# Which of the crystals that contain tin has the wanted minimum direct gap

Among 13 crystals that contain tin, which one has a minimum direct gap of 1.29 eV, within 0.10 eV? PBEsol calculations in FLEUR MaX-R8.1 are run for one candidate at a time. Before these calculations, all structures had been relaxed with HSE06.

Candidates and their known mean atomic mass:

| candidate | mean atomic mass (u) |
|---|---|
| ScTaSn2O6 (Fm-3m) | 55.9 |
| Be2GeSnAs4 (I-4) | 63.6 |
| SrSnO3 (I4/mcm) | 50.9 |
| SiGe2SnO8 (Immm) | 35.0 |
| BaSnO3 (R-3) | 60.8 |
| BaSnF6 (R-3m) | 46.3 |
| Li2SnTe3 (Imm2) | 85.9 |
| SnS2 (Fd-3m) | 60.9 |
| CaSn2PbO6 (P4/mmm) | 58.1 |
| CdSnO3 (R-3) | 55.8 |
| Cd2SiSnP4 (I-4) | 61.9 |
| SiSn (P6_3mc) | 73.4 |
| Mg2SiSnAs4 (I-4) | 61.9 |

For crystals that contain tin, earlier results indicate that the minimum direct gap is mostly smaller where the mean atomic mass is higher. The search uses this to decide which candidate to try.

The first candidate is Be2GeSnAs4. Its minimum direct gap is 0.91 eV. That is too low. So the next candidate has a lower mean atomic mass: BaSnO3, with 60.8 u. It gives 3.23 eV. That is too high. So the next candidate has a higher mean atomic mass: Cd2SiSnP4, with 61.9 u. It gives 1.10 eV. This is too low. The next candidate is SnS2, whose mean atomic mass is lower, at 60.9 u. It gives 1.27 eV. This is the one that was looked for, with the target of 1.29 eV met.